Using revTPSS in VASP 6.6.1, I compute the mean nearest-neighbour distance of one candidate after another among 12 crystals that contain tin until one is at 2.1110 Å to within 0.0600 Å. I list the known mean atomic mass of every candidate here:

```
candidate	structure	mean atomic mass (u)
BeSnAs2	R3m	69
CaSnO3	cubic perovskite	41
Sr2SnO4	I4/mmm	51
SnO2	P4_2/mnm	50
Si2SnO6	C2	30
SnSiO4	I4_1/a	35
CaSnPb2	P4/mmm	143
GeSnO4	I4_1/a	43
SnPbTeSe	P4/mmm	133
Si5Sn	P3m1	43
NaSnSb	P4/nmm	88
Sc3SnB	Pm-3m	53
```

From what I have seen before for crystals that contain tin, the mean atomic mass and the mean nearest-neighbour distance tend to rise together. I pick candidates on that basis. The first candidate is BeSnAs2, and its mean nearest-neighbour distance comes out as 2.3912 Å. The result is above the target, so I picked SnO2, with a lower mean atomic mass of 50 u. Result: 2.0808 Å. That matches 2.1110 Å within tolerance, so I have my crystal.